Which pressure gives the target density for Ca2ZrTiO6 (P4/mmm)

I searched for the pressure that gave Ca2ZrTiO6 (P4/mmm) a density of 4.21 g/cm³ within 0.01 g/cm³, calculating each setting with rigid-ion Morse in LAMMPS. The calculations could only be run at 0, 3, 6 and 9 GPa.

The first run, at 0 GPa, gave 4.08 g/cm³.

Since pressure raises the density and the current value was too low, the next run went to 6 GPa. That run gave 4.20 g/cm³. With that run inside the tolerance, the search was complete after two runs.